Which thickness of a film with (010) faces gives TaNb (Cmmm) a mean nearest-neighbour distance of 2.7692 Å, within 0.0060 Å, is determined here by calculations with r2SCAN in the unnamed code. Runs could be performed at 4.6, 9.3, 13.9 and 18.5 Å and at no other settings.

The first run, at 18.5 Å, gives 2.8159 Å. With the first run placed at the extreme end of the range and its result too high, the search could only move in one direction. 13.9 Å was therefore tried next, giving 2.8028 Å. Further along, at 9.3 Å, the value becomes 2.7716 Å, the previous step having been too short. That result is within the tolerance, and no further runs were needed.

All of the runs just described appear in the table below, arranged in the order they were performed.

```
thickness (Å),mean nearest-neighbour distance (Å)
18.5,2.8159
13.9,2.8028
9.3,2.7716
```